Which of 8 crystals that contain cadmium has a bulk modulus of 50.12 GPa, within 0.70 GPa? Candidates were calculated one at a time with PET-OMat-S in UPET 0.3.1. Earlier calculations had already given the mean nearest-neighbour distance of every candidate. These values are listed below.

```
candidate	mean nearest-neighbour distance (Å)
MgCdNi4O8 (I-4m2)	1.94
MgZn2CdSeS3 (Cm)	2.42
Zn4Cd4Te7Se (P3m1)	2.68
CdAg2SnTe2Se2 (Ama2)	2.71
Mg4Cd2P2ICl5 (I4/mmm)	2.61
CdSiAs2 (R3m)	2.44
CdHg5Se6 (Pm)	2.71
Cd4Te3S (Pm-3m)	3.00
```

The choice was guided by earlier results for crystals that contain cadmium, in which a larger mean nearest-neighbour distance mostly went with a lower bulk modulus.

The search began with CdHg5Se6, which gave 40.94 GPa.

This was too low, so a crystal with a smaller mean nearest-neighbour distance came next: Zn4Cd4Te7Se, whose mean nearest-neighbour distance was 2.68 Å. It gave 38.71 GPa.

With Zn4Cd4Te7Se, the result moved away from the target despite its mean nearest-neighbour distance. The rule of thumb did not hold here, and the search went on. Since the value fell short of the target, Mg4Cd2P2ICl5, with its smaller mean nearest-neighbour distance of 2.61 Å, was taken next, giving 47.58 GPa.

The value was below the target. A smaller mean nearest-neighbour distance was needed, and CdSiAs2, at 2.44 Å, gave 50.52 GPa.

This one fell within the tolerance and was taken as the result of the search for 50.12 GPa.